Using PBEsol in the unnamed plane-wave code, we determine at which uniaxial strain along z the band gap of GaN (wurtzite) comes to 2.04 eV, within 0.01 eV. For this question, results exist at -3, -2.4, -1.8, -0.6 and 0 % only.

The first run, at 0 %, gives 1.88 eV. Run one used an extreme setting and fell short of the target. With only one direction left to try, -0.6 % came next and gave 1.94 eV.

The last two results, joined by a straight line, reach the target at about -1.60 %. Taking the nearest available setting, -1.8 %, gives 1.99 eV. A straight line through the last two runs reaches the target at about -3.00 %. The nearest available setting is -3 %, which gives 2.04 eV. This is close enough to 2.04 eV to stop, after four runs in total.